**Search among crystals of space group R-3m for a crystal with a given effective electron mass**

We search 13 crystals of space group R-3m for an effective electron mass of 0.148 mₑ, within 0.020 mₑ, with one LDA calculation in GPAW 26.7.0 per candidate.

Earlier calculations give the following values of band gap for the candidates.

```json
[
  {"candidate": "CaMgO2", "band gap (eV)": 4.3},
  {"candidate": "SrCdO2", "band gap (eV)": 1.8},
  {"candidate": "SiSn3S8", "band gap (eV)": 0.6},
  {"candidate": "NaBiSe2", "band gap (eV)": 1.0},
  {"candidate": "Ca2AsCl", "band gap (eV)": 1.0},
  {"candidate": "ZnSiN2", "band gap (eV)": 2.3},
  {"candidate": "BaSnS2", "band gap (eV)": 1.2},
  {"candidate": "KBiS2", "band gap (eV)": 1.4},
  {"candidate": "CsLaS2", "band gap (eV)": 2.2},
  {"candidate": "MgZnO2", "band gap (eV)": 2.9},
  {"candidate": "K2ICl", "band gap (eV)": 3.7},
  {"candidate": "Cs2CdSe2O6", "band gap (eV)": 3.9},
  {"candidate": "BaSrZnMoO6", "band gap (eV)": 2.1}
]
```

Previous results for crystals of space group R-3m link a larger band gap mostly to a larger effective electron mass, and the choice is based on this. We start with K2ICl, whose effective electron mass comes out as 0.363 mₑ. A smaller band gap should lower the result, so MgZnO2 (2.9 eV) is calculated next, giving 0.291 mₑ. A straight line through the last two results puts the target at a band gap of about 1.3 eV. Of those left, KBiS2 (1.4 eV) comes nearest and gives 0.228 mₑ. Since the result is too high, we turn to a smaller band gap and take BaSnS2 (1.2 eV). It gives 0.259 mₑ. Contrary to the rule of thumb, the result moved away from the target with BaSnS2. Factors other than the band gap play a role, and we go on. Being too high, the result calls for a smaller band gap. NaBiSe2, with 1.0 eV, gives 0.156 mₑ. This is the crystal sought, and the search ends.